# Screening crystals of space group Pm that contain phosphorus by minimum direct gap

This search goes through 10 crystals of space group Pm that contain phosphorus to find one with a minimum direct gap of 1.08 eV within 0.04 eV. Candidates are calculated one by one using r2SCAN in VASP 6.6.1. For each candidate, the mean nearest-neighbour distance is known from previous calculations:

| candidate | mean nearest-neighbour distance (Å) |
|---|---|
| Ga2In2AsP3 | 2.43 |
| Al2Ga4As3P3 | 2.39 |
| In4AsP3 | 2.57 |
| GaIn3As3P | 2.52 |
| Ga4AsP3 | 2.37 |
| AlGa2In3P6 | 2.41 |
| Al4AsP3 | 2.38 |
| Al4Ga2As3P3 | 2.39 |
| AlIn7AsP7 | 2.51 |
| Ag6AsPS8 | 2.27 |

We can use a trend from earlier results here. For crystals of space group Pm that contain phosphorus, those with a larger mean nearest-neighbour distance mostly have a smaller minimum direct gap. Our first candidate, AlGa2In3P6, gives a minimum direct gap of 1.58 eV. That is too high, so we move to a crystal with a larger mean nearest-neighbour distance: AlIn7AsP7, at 2.51 Å. It gives 1.07 eV. This is the one we were looking for, found after two runs.